Using PBEsol in VASP 6.6.1, we search for the biaxial strain in the (100) plane at which the density of VW3Si6Ge2 (Cm) lies within 0.030 g/cm³ of 9.188 g/cm³. We are restricted to the settings -2, -1, 0, +1 and +2 %, and no other runs can be performed.

At 0 %, the starting point, the result is 9.336 g/cm³. At this stage the value is too high. It is known that stretching a crystal usually lowers its density, and so the setting +2 % should bring the value closer to the target. The run gives 9.041 g/cm³.

A straight line through the last two runs reaches the target at about +1.0 %. The nearest available setting is +1 %, and it gives 9.188 g/cm³. The result lies within the tolerance, and the search for 9.188 g/cm³ is complete after three runs.